The aim here is to find the pressure at which MgGeO3 (R-3) attains a minimum direct gap of 6.99 eV, to within 0.03 eV. The answer comes from calculations with GLLB-SC, run in GPAW. The atomic positions and cell shapes come from a prior relaxation at the PBEsol level. Calculations are available only at the following settings: 0, 4, 8 and 12 GPa.

At 12 GPa, the starting point, the calculation returns 7.40 eV.

Since the first run already used an extreme setting and its result came out too high, there was no choice about the direction of the next step. That step was 4 GPa, with a result of 7.01 eV.

That is close enough to the target of 6.99 eV, so the search stops after two runs.